Finding a target band gap among crystals of three elements

The target is a band gap of 2.047 eV, with a tolerance of 0.200 eV. The candidates are 13 crystals of three elements. The band gap comes from HSE06 calculations in VASP, one crystal at a time. PBEsol was used for the preceding structure relaxation. Known values of mean atomic mass for the candidates:

| candidate | mean atomic mass (u) |
|---|---|
| Pb4Se3S (Pmm2) | 137.22 |
| KPbAs (P6_3/mmc) | 107.07 |
| NaNbO3 (P4mm) | 32.78 |
| Na7LiSe4 (P-43m) | 40.31 |
| Zn3CuO4 (Pm-3m) | 40.46 |
| Al2GaP3 (Cc) | 36.10 |
| CuAuI2 (R3m) | 128.58 |
| Sc2CuO4 (I4/mmm) | 31.06 |
| B2BiAs (P-4m2) | 76.38 |
| Na2MnF4 (I4/mmm) | 25.27 |
| TaSbO5 (Amm2) | 54.67 |
| MgSiSe3 (R3c) | 57.86 |
| Na2SO4 (Fddd) | 20.29 |

Earlier results for crystals of three elements show that a higher mean atomic mass mostly goes with a smaller band gap. This guides the choice of candidates.

The search starts with B2BiAs. The result is 0.893 eV.

Below the target. The search turns to TaSbO5, whose mean atomic mass is 54.67 u, a lower value. Its result is 2.818 eV.

A linear estimate from the last two results gives a mean atomic mass of about 63.37 u. The closest remaining candidate is MgSiSe3, at 57.86 u. The result is 0.927 eV.

Search closed without a match after three runs. The results so far and the search rule put the wanted mean atomic mass between 54.67 u and 57.86 u. No untried candidate has a mean atomic mass in that interval. The closest result was that of TaSbO5, at 2.818 eV.